# Finding the share of Se replaced by P that gives LuTlSe2 (R-3m) a chosen lattice parameter a

For LuTlSe2 (R-3m), the lattice parameter a should reach 4.001 Å, within 0.001 Å. The task is to find the share of Se replaced by P at which this happens. Each run is a PBEsol calculation in the unnamed plane-wave code. The calculations can only be done at 0, 7.14, 12.5 and 25 %.

A first run is made at 7.14 %. It gives 4.024 Å. The result is above the target. With only one run, the direction is not yet known. A second run at 0 % gives 4.025 Å. The last change took the value further from the target. The next setting, 25 %, lies in the opposite direction. It gives 4.001 Å. This is within the tolerance. The search is complete.